### Gap between filled and empty levels as a selection criterion within tantalum-doped crystals that contain oxygen

The question here is which of 10 tantalum-doped crystals that contain oxygen has a gap between filled and empty levels of 3.288 eV, within 0.100 eV. The gap between filled and empty levels was calculated with r2SCAN+rVV10 in the unnamed plane-wave code, for one candidate at a time. The table below gives the distance to the site's neighbours for each candidate, as obtained in earlier calculations.

| candidate | crystal structure | defect | mean distance to neighbours (Å) |
|---|---|---|---|
| SrTiO3 | I4/mcm | Ta-doped, cell of 40 atoms | 2.63 |
| Bi2SeO2 | I4/mmm | Ta-doped, cell of 25 atoms | 1.94 |
| BiFeO3 | R3c | Ta-doped, cell of 40 atoms | 2.03 |
| NbVO5 | Cm | Ta-doped, cell of 28 atoms | 1.99 |
| Sr3V2O8 | R-3m | Ta-doped, cell of 26 atoms | 1.83 |
| TiSi2O6 | C222 | Ta-doped, cell of 36 atoms | 1.90 |
| YVO4 | I4_1/a | Ta-doped, cell of 24 atoms | 1.86 |
| InGaZnO4 | R3m | Ta-doped, cell of 28 atoms | 2.03 |
| CaMo2PbO8 | I-4 | Ta-doped, cell of 24 atoms | 1.87 |
| ZnSnO3 | R-3 | Ta-doped, cell of 40 atoms | 2.01 |

Earlier results for tantalum-doped crystals that contain oxygen show that those with a larger distance to the site's neighbours mostly have a smaller gap between filled and empty levels. We use this to guide the choice of candidates.

The search begins with Ta-doped NbVO5. Its gap between filled and empty levels is 2.042 eV. This is too low, so the next candidate should have a smaller distance to the site's neighbours. We chose Ta-doped Sr3V2O8, with a distance to the site's neighbours of 1.83 Å, which gives 4.127 eV. From the last two results, a straight line suggests a distance to the site's neighbours of about 1.89 Å. The nearest candidate still available is Ta-doped TiSi2O6, with 1.90 Å, and its result is 1.522 eV. The linear estimate based on the last two results is a distance to the site's neighbours of about 1.85 Å. We therefore calculated Ta-doped YVO4, whose distance to the site's neighbours of 1.86 Å is the closest among those left, and obtained 3.222 eV. The search is complete: this is the crystal being looked for.